Using r2SCAN+D3(BJ)-ATM in the unnamed code, we work through 8 crystals of space group P2_1, one at a time, in search of a mean nearest-neighbour distance of 2.02 Å within 0.03 Å. The table below lists the known mean atomic mass of every candidate.

```
candidate  mean atomic mass (u)
H6SeC8                    12.07
TiSiN2O                   23.99
H6C8S                      8.95
YTaO4                     55.64
TeH6C8                    15.32
SiGeN2O                   28.95
H6C8O                      7.88
YNbO4                     40.97
```

Among crystals of space group P2_1, a higher mean atomic mass mostly goes with a larger mean nearest-neighbour distance, according to earlier results. The search uses this to pick the next candidate. The search starts at TiSiN2O, whose mean nearest-neighbour distance is 1.71 Å. Since the result is too low, the next candidate has a higher mean atomic mass. We choose YNbO4 (40.97 u) and obtain 2.02 Å. This crystal meets the target of 2.02 Å, and the search stops.